We look for a crystal among 11 crystals that contain scandium with an elastic constant C12 of 36 GPa. A result within 5 GPa counts. Each candidate is calculated on its own with r2SCAN in the unnamed plane-wave code.

Earlier calculations give the formation energy for each candidate. They are listed in the table below.

```
candidate     structure  formation energy (eV/atom)
LaSc2N3           P-3m1                       -1.80
ScAgO2             R-3m                       -2.51
ScGaIn2O6         P-6m2                       -2.36
ScGaO3              R32                       -2.91
ScN         zinc blende                       -1.85
Y3Sc2InAs6         P3m1                       -1.43
LaScO3             P3m1                       -3.60
LaSc2S4I         P4/mmm                       -2.07
ScAsO4              I-4                       -2.33
Sc3GaAs4           P3m1                       -0.99
La3ScN            Pm-3m                       -0.57
```

Among crystals that contain scandium, a higher formation energy mostly goes with a lower elastic constant C12. This is known from earlier results. It guided my choice.

For LaScO3, the first candidate, we get 155 GPa. The result is above the target. The next candidate should have a higher formation energy. We choose LaSc2N3, at -1.80 eV/atom. It gives 100 GPa. Since the result is too high, we look for a higher formation energy. Sc3GaAs4 has -0.99 eV/atom. Its result is 78 GPa. That value is too high. We move to a higher formation energy and take La3ScN, whose formation energy is -0.57 eV/atom. The result is 39 GPa. It meets the target within the tolerance. The search needed four runs to find this crystal.